The search concerns 16 crystals that contain magnesium, and the goal is a mean nearest-neighbour distance of 2.3321 Å, within 0.0500 Å. With MACE-MPA-0 in MACE, the candidates are calculated one at a time. For every candidate the mean atomic mass is known in advance. The values are given below.

| candidate | mean atomic mass (u) |
|---|---|
| Mg3SiO (Pm-3m) | 23.40 |
| Na4MgZnSi2O8 (P1) | 22.86 |
| MgSi2GeP4 (I-4) | 34.63 |
| MgCdAs2O7 (C2) | 36.23 |
| Lu2MgHfO6 (R3) | 64.87 |
| Mg5TeS4 (R-3m) | 37.74 |
| Mg2FeB6 (C2/m) | 18.81 |
| Mg3Zn2CdSe6 (P3m1) | 65.83 |
| Mg3Zn3Al3GaO12 (Cm) | 27.81 |
| Mg3As2 (Pn-3m) | 44.55 |
| PrMgCd2 (Heusler) | 97.51 |
| Mg2ZnO3 (Immm) | 27.00 |
| MgZnCd2O4 (P3m1) | 47.31 |
| Mg2Pb3As3 (P4mm) | 111.87 |
| Mg7Ti (Fm-3m) | 27.25 |
| MgZn2Cd2Se5 (C2/m) | 77.47 |

Earlier results for crystals that contain magnesium show that those with a higher mean atomic mass mostly have a larger mean nearest-neighbour distance. This trend guides the choice of candidates. For PrMgCd2, the first candidate, the calculation gives 3.1914 Å. This is too high, so a crystal with a lower mean atomic mass comes next: Mg3As2, with 44.55 u. It gives 2.7075 Å. Being too high, the value points to a lower mean atomic mass. Accordingly, Na4MgZnSi2O8 (22.86 u) is calculated next, giving 1.8596 Å. A linear estimate from the two latest results places the target near a mean atomic mass of 34.95 u. Among the remaining candidates, MgSi2GeP4 (34.63 u) is closest, and its result is 2.3373 Å. Since this falls within the tolerance, the search is complete and this crystal is the answer.